## AlBSbP (P3m1): search over strain along [0001] under uniaxial stress for a target minimum direct gap

I am searching for the strain along [0001] under uniaxial stress that brings the minimum direct gap of AlBSbP (P3m1) to 2.76 eV, within 0.01 eV. Each run is a PBE0 calculation in PySCF 2.15.1. The crystal structures had been relaxed with PBEsol before these calculations. For this, I am restricted to runs at 0, +0.8, +1.6 and +2.4 %.

The first run, at 0 %, gives 2.70 eV. My starting point was already at the end of the range, and the result there was too low. That leaves only one direction to go, so the next run was +1.6 %, which gave 2.81 eV. The last two runs, joined by a straight line, point to about +0.87 %. The closest I can take is +0.8 %, which gives 2.76 eV. Good enough: the result is within tolerance, and I made three runs in total.